### Search over pressure for a chosen density of TaVO5 (P2_1/m)

Goal: a density of 6.14 g/cm³ for TaVO5 (P2_1/m), within 0.03 g/cm³, by adjusting the pressure. All runs use MACE-MPA-0 in MACE. Calculations can be run at 0, 5, 10 and 20 GPa, but not at values in between or beyond these.

The run at 0 GPa comes first and gives 5.53 g/cm³. So far the result has been too low. Pressure raises the density, which is why I chose 10 GPa for the next run. The result was 5.86 g/cm³. From the last two runs, a linear estimate gives roughly 18.5 GPa. I use 20 GPa, as close as the settings allow, and get 6.14 g/cm³. The search is complete after three runs, as the result falls within the tolerance.